To find the thickness of a film with (001) faces that gives CoNi2Si6 (Immm) a density of states near the Fermi level of 0.207 states/eV per atom (within 0.020 states/eV per atom), we ran a series of LDA calculations in SIESTA. The structures used here were first relaxed with PBEsol. The tabulated values were then calculated on those fixed structures. Keep in mind that the calculations are available at 5.7, 11.3, 17 and 22.6 Å and at no other settings.

We start at 22.6 Å. This gives 0.168 states/eV per atom. Starting from an extreme setting, the first result was too low. Settings on that side are exhausted by definition, so we move inward to 17 Å. The result there is 0.169 states/eV per atom. The last step went the right way but not far enough. Going further, to 11.3 Å, gives 0.218 states/eV per atom. That meets the target within the tolerance, which ends the search after three runs.